Finding the pressure that gives ScTaNb2Mn2 (Imm2) a chosen lattice parameter c

Suppose we need the lattice parameter c of ScTaNb2Mn2 (Imm2) to be 6.9978 Å, to within 0.0080 Å. At which pressure does that happen? Calculations with revPBE in SIESTA can tell us. For this question, the allowed settings are 0, 5, 10 and 15 GPa. A run at any other setting is not possible.

As a first run, we take 0 GPa. This gives 7.0507 Å. So far the value is too high. Since pressure usually shortens the lattice parameters, the next setting should lie on the side this points to, so we try 10 GPa. It gives 6.9387 Å. Using a straight line through the two latest results, the estimate is about 4.7 GPa. The closest setting we can use is 5 GPa, and it yields 6.9964 Å. We are now within the tolerance, which ends the search after three runs.